Target: density of GaInP2 (P3m1) equal to 4.628 g/cm³, within 0.010 g/cm³. The biaxial strain in the (0001) plane needed is found from PBEsol calculations in VASP. Runs are possible only at the following settings: -1.6, -0.8, 0, +0.8 and +1.6 %.

Starting at 0 %, a value of 4.511 g/cm³ is found. Result so far: too low. It is known that stretching a crystal usually lowers its density. Accordingly, −0.8 % was run next and gave 4.567 g/cm³. The last two runs, joined by a straight line, put the target near −1.67 %. At −1.6 %, the nearest available setting, 4.624 g/cm³ is obtained. This meets the target of 4.628 g/cm³ within the tolerance. No further runs were made.

All runs are collected below in the order performed.

<table>
<tr><th>strain (%)</th><th>density (g/cm³)</th></tr>
<tr><td>0</td><td>4.511</td></tr>
<tr><td>−0.8</td><td>4.567</td></tr>
<tr><td>−1.6</td><td>4.624</td></tr>
</table>